## Screening of crystals that contain aluminium by formation energy

Search over 14 crystals that contain aluminium. Target formation energy: -0.58 eV/atom within 0.06 eV/atom. Each candidate is a separate MACE-MPA-0 calculation in MACE 0.3.16.

Known volumes per atom from earlier calculations, listed by candidate:

```
candidate       structure  volume per atom (Å³)
Al8Cu2PtRh           C222                15.416
Al2GaSb3            I-4m2                29.855
Al2GaBAs4            Pmm2                21.062
Al3NiIrRu            P4mm                13.133
AlGa4In3O12            R3                10.965
AlInCu2Se4          P-3m1                24.836
Al8In2Sb2As3P5         Cm                23.998
AlGa2In9As12           Cm                28.219
AlIn3AsP3            Amm2                25.641
BaSrAlGa7              Cm                22.458
Al2GaAsN2            Imm2                13.941
AlBi3O6                R3                14.711
Ta2Al3Pt             R-3m                15.465
TiAlIr               I4mm                15.140
```

Known trend for crystals that contain aluminium: volume per atom and formation energy mostly rise together. The choice of candidates follows this.

The first candidate is Al8In2Sb2As3P5. Its formation energy comes out as -0.40 eV/atom.

That is too high. Next comes a crystal with a smaller volume per atom: BaSrAlGa7, at 22.458 Å³. It gives -0.43 eV/atom.

Linear estimate from the last two results: volume per atom of about 14.758 Å³. Nearest remaining candidate: AlBi3O6, 14.711 Å³. Result: -1.71 eV/atom.

A straight line through the last two results puts the target at a volume per atom of about 21.550 Å³. Al2GaBAs4 comes nearest among those left, at 21.062 Å³. It gives -0.20 eV/atom.

The value is too high, so the search moves to a smaller volume per atom. Ta2Al3Pt has 15.465 Å³, and its result is -0.57 eV/atom.

This is the crystal that was looked for. The search ends here.